The question is which of 9 crystals that contain oxygen has a band gap of 4.411 eV, within 0.100 eV. The band gap is calculated with SCAN+rVV10 in VASP 6.6.1, one candidate at a time. Structural relaxation was done separately, with HSE06, prior to the calculations reported here.

Already known for all of them, the mean atomic mass is shown in the following table.

```
candidate	mean atomic mass (u)
Al2O3 (R-3c)	20.4
ZnGeO3 (Pnma)	37.2
Sr4Cu4Se2SOF4 (I4mm)	55.4
Sr2Cu2SeOF2 (P4mm)	54.4
ZnGeO3 (R3c)	37.2
ZnSnO3 (R3c)	46.4
Zn4Si3GeO12 (R3)	30.5
CaSnO3 (R-3)	41.4
ZnSiO3 (R3c)	28.3
```

The choice is guided by earlier results for crystals that contain oxygen, in which the band gap mostly falls as the mean atomic mass rises.

The crystal ZnGeO3 (R3c) comes first, and its band gap turns out to be 2.327 eV. That is too low, so a crystal with a lower mean atomic mass is chosen next: Al2O3, whose mean atomic mass is 20.4 u. It gives 7.115 eV. The last two results, taken on a straight line, point to a mean atomic mass of about 29.9 u, so Zn4Si3GeO12 is chosen, whose mean atomic mass of 30.5 u is closest among those left. It gives 3.845 eV. By a linear estimate from the last two results, the target corresponds to a mean atomic mass near 28.8 u. The closest remaining candidate is ZnSiO3 (28.3 u), which yields 4.475 eV. This meets the target of 4.411 eV within the tolerance, so this crystal is the match, after four runs.